# B2PN (R3m): the biaxial strain in the (0001) plane that gives a chosen band gap

The question here is the biaxial strain in the (0001) plane at which the band gap of B2PN (R3m) comes to 1.045 eV, within 0.030 eV. It is answered by calculations with GFN1-xTB in tblite. Calculations can be done at -1.5, -0.75, 0, +0.75 and +1.5 % and at no other setting.

The first value, obtained at 0 %, is 1.303 eV. The value is too high. Since a single run does not show the direction, a second one follows at +1.5 % and gives 1.054 eV. This is within the tolerance, and the search ends.